Search over strain along [110] under uniaxial stress for the target mean nearest-neighbour distance of GaBN2 (P-4m2)

This search looks for the strain along [110] under uniaxial stress at which the mean nearest-neighbour distance of GaBN2 (P-4m2) comes to 1.7112 Å, within 0.0004 Å, using r2SCAN in VASP. The search is limited to the settings -1, 0, +1 and +2 %.

The search begins at -1 %, with a result of 1.7057 Å.

Because stretching a crystal usually moves its atoms apart, a result that is too low points to 0 % as the next setting. That run gives 1.7085 Å.

A straight line through the last two runs reaches the target at about +1.0 %. The nearest available setting is +1 %, which gives 1.7115 Å.

With the result inside the tolerance around the target of 1.7112 Å, the search finishes after three runs.